Suppose we need Si5Ge2C3 (I-4m2) with a volume per atom of 14.20 Å³, within 0.01 Å³. Which strain along [001] under uniaxial stress achieves this? Calculations with PBE in CP2K will tell. Calculations are available only at the following settings: 0, +1.2, +2.4 and +3.6 %.

Starting at +3.6 %, the calculation yields 14.26 Å³. The value so far is too high. Because stretching a crystal usually gives it more volume, the next setting should lie on the side this indicates, so we try +2.4 %. It gives 14.22 Å³. The direction was right, the distance too short. Going on to 0 % yields 14.15 Å³. Fitting a straight line to the last two results puts the target at roughly +1.7 %. Running at +1.2 %, the nearest setting, gives 14.20 Å³. Since this result is within the tolerance of the target, no further run is needed.